Selection from crystals of space group Pmn2_1 that contain silicon by density

Among 10 crystals of space group Pmn2_1 that contain silicon, a crystal with a density of 5.94 g/cm³ within 0.10 g/cm³ is sought. The candidates are calculated one after another with PBE in CP2K.

The following table gives the mean atomic mass of every candidate, which is known in advance.

\begin{tabular}{lr}
\hline
candidate & mean atomic mass (u) \\
\hline
HfTaSiGe & 115.0 \\
NiMoSi2 & 52.7 \\
PdIrSi2 & 88.7 \\
TiPdSi2 & 52.6 \\
PdRuSi2 & 65.9 \\
NiIrSi2 & 76.8 \\
Pd2SiGe & 78.4 \\
IrRuSi2 & 87.4 \\
CoIrSi2 & 76.8 \\
NiIrSiGe & 87.9 \\
\hline
\end{tabular}

In earlier results for crystals of space group Pmn2_1 that contain silicon, crystals with a higher mean atomic mass were mostly found to have a higher density, and this was taken into account in choosing the next candidate.

For PdRuSi2, the first crystal calculated, the density comes out as 7.68 g/cm³. This result is too high, so a crystal with a lower mean atomic mass is taken next: TiPdSi2, with a mean atomic mass of 52.6 u. It gives 5.95 g/cm³. This crystal is therefore the one that was sought, and the search was concluded after two runs.